Task: find the biaxial strain in the (001) plane at which the minimum direct gap of SnPb4Te3S2 (C2/m) reaches 0.192 eV, within 0.007 eV. Calculations with r2SCAN in VASP answer this. Geometries come from an earlier relaxation with PBEsol. Calculations can be set up at -1, -0.5, 0, +0.5 and +1 % and at no other settings.

At 0 %, the result is 0.277 eV. The value is above target. To find the direction, the next run is at +0.5 %: 0.313 eV. From a straight line through the last two points, the target lies near -1.18 %. At -1 %, the nearest setting, the result is 0.194 eV. With this result inside the tolerance, the search ends. It took three runs.

Below, the runs appear in the order in which they were made, with their results.

| strain (%) | minimum direct gap (eV) |
|---|---|
| 0 | 0.277 |
| 0.5 | 0.313 |
| -1 | 0.194 |